**Setting the strain normal to the plane of BaTiO3 (R3m) by adjustment of biaxial strain in the (0001) plane**

Calculations with PBEsol in VASP 6.6.1 are used to find the biaxial strain in the (0001) plane that brings the strain normal to the plane of BaTiO3 (R3m) to 0.57 % within 0.10 %. Only the following settings can be evaluated: -3, -1.5, +1.5 and +3 %.

At +1.5 %, the initial run gives -0.45 %.

The value so far is too low. Since a crystal that is stretched in a plane usually gets thinner across it, the next run uses -3 %, which gives 1.19 %.

From a straight line through the previous two points, the target should be reached at roughly -1.3 %. The next run, at -1.5 %, gives 0.53 %.

The result agrees with the target of 0.57 % within the tolerance, so no further runs are needed.